# A search among crystals that contain tellurium for a given band gap

Among 12 crystals that contain tellurium, one with a band gap of 1.21 eV (tolerance 0.10 eV) is sought. Candidates are calculated one after the other with G0W0@PBE in VASP. These calculations start from structures that had previously been relaxed with PBE. To guide the choice, the table below gives the known mean atomic mass of every candidate.

\begin{tabular}{lr}
\hline
candidate & mean atomic mass (u) \\
\hline
Ge4TeSe3 (R3m) & 81.9 \\
Be2TeS (P-4m2) & 44.4 \\
CdPbTeSe (P3m1) & 131.5 \\
ZnTe (P6\_222) & 96.5 \\
Zn2TeSe (P3m1) & 84.3 \\
Ba4TeSe3 (Pm-3m) & 114.2 \\
GeSnTe2 (Cm) & 111.6 \\
La2BeP2Te (P-6m2) & 79.4 \\
Mg4TeSeS2 (P3m1) & 46.0 \\
MgTe (zinc blende) & 76.0 \\
Mg4Te3Se (P3m1) & 69.9 \\
SrLi3InTe4 (P-43m) & 81.5 \\
\hline
\end{tabular}

Since earlier results for crystals that contain tellurium show that a higher mean atomic mass mostly goes with a smaller band gap, the mean atomic mass serves as a guide in this search. The search begins with SrLi3InTe4. Its calculated band gap is 2.06 eV. This is too high, so a crystal with a higher mean atomic mass is next: ZnTe, whose mean atomic mass is 96.5 u. It gives 0.85 eV. Following a straight line through the last two results, the target should lie near a mean atomic mass of 92.0 u. The closest remaining candidate, Zn2TeSe at 84.3 u, gives 1.21 eV. After three runs, Zn2TeSe gives 1.21 eV and satisfies the target of 1.21 eV.